**Finding the pressure that gives Ca2N (R-3m) a chosen lattice parameter a**

For Ca2N (R-3m), I searched for the pressure that gives a lattice parameter a of 3.52 Å within 0.01 Å, using calculations with PET-OMAD-S in UPET 0.3.1. I could only run the calculations at 0, 1.5, 3 and 4.5 GPa.

I began with a run at 0 GPa, which gave 3.55 Å. The value so far was too high. Since pressure usually shortens the lattice parameters, I moved to 3 GPa, which gave 3.48 Å. A linear estimate from the last two runs put the target at about 1.3 GPa. I could not use that value exactly, so I ran 1.5 GPa instead and obtained 3.52 Å. That is close enough to the target of 3.52 Å, and the search ended after three runs.